## Finding the shear strain between [110] and [001] that gives PbS (rock salt) a target maximum zone-centre phonon frequency without LO shift

Using rev-vdW-DF2 in CP2K, we looked for the shear strain between [110] and [001] at which the maximum zone-centre phonon frequency without LO shift of PbS (rock salt) equals 67.69 cm⁻¹ to within 0.70 cm⁻¹. Runs are only possible at the following settings: 0, +1.5, +3 and +4.5 %.

Starting from 0 %, the result is 53.00 cm⁻¹. The first run used the setting at the very end of the range, and its result came out too low. That leaves only the settings on one side of it, so the next run used +1.5 %, which gave 58.85 cm⁻¹. The change was in the right direction but not large enough, so the next run at +3 % goes further and gives 63.79 cm⁻¹. The linear estimate from the last two runs is about +4.2 %. The closest setting we can use is +4.5 %, which yields 67.93 cm⁻¹. This meets the tolerance, and the search is finished.